**Biaxial strain in the (001) plane as a control on the band gap of TaNbAl2N4O2 (P1)**

The study seeks the biaxial strain in the (001) plane at which TaNbAl2N4O2 (P1) has a band gap of 4.361 eV, within 0.008 eV. We run HSE06@PBE in GPAW 26.7.0 to find it. Before these calculations, we relax the crystal structures with PBE. Runs are available at -2, -1, 0, +1 and +2 % and at no other setting.

Our first run uses 0 % and returns 4.298 eV. The result is too low. One point does not fix the direction, so we test +1 %, which yields 4.251 eV. Drawing a straight line through the last two results places the target near -1.3 %. We take -1 %, the nearest setting we can use, and obtain 4.334 eV. The linear estimate from the last two runs points to about -1.7 %, so we run at -2 %, the closest available setting. It yields 4.360 eV. This is within the tolerance, so the search ends.